### Selecting among crystals of space group P3m1 by density

The aim is to find, among 12 crystals of space group P3m1, one whose density equals 5.4 g/cm³ within 0.5 g/cm³. Candidates are calculated one at a time with RPBE, using the unnamed code.

For each candidate, the mean atomic mass is available in advance, as listed below.

```
candidate  mean atomic mass (u)
Ni2AgIr3                  133.7
Ni2Ir3Ru                  132.5
CoCuSbP                    68.8
CdHg2S3                   101.6
CdHg2Te3                  149.4
FeNi2Ir3                  125.0
GaAlAs2                    61.6
NbV2BC2                    38.3
CdHg2Se3                  125.1
Cd4SeS3                    78.1
GaAlP2                     39.7
Ni2CuIr3                  126.3
```

Earlier results for crystals of space group P3m1 show that those with a higher mean atomic mass mostly have a higher density. This guides the choice of candidates.

As the first candidate, Ni2Ir3Ru has a density of 16.2 g/cm³. To lower the result, we select GaAlAs2, with a lower mean atomic mass of 61.6 u. Its value is 4.2 g/cm³. A straight line through the two most recent results meets the target at a mean atomic mass near 68.7 u. The nearest remaining candidate, CoCuSbP with 68.8 u, gives 6.9 g/cm³. No untried candidate has a mean atomic mass in the interval from 61.6 u to 68.8 u, which is where the results and the search rule locate the wanted crystal. The search therefore stops here. The nearest result was that of GaAlAs2, 4.2 g/cm³.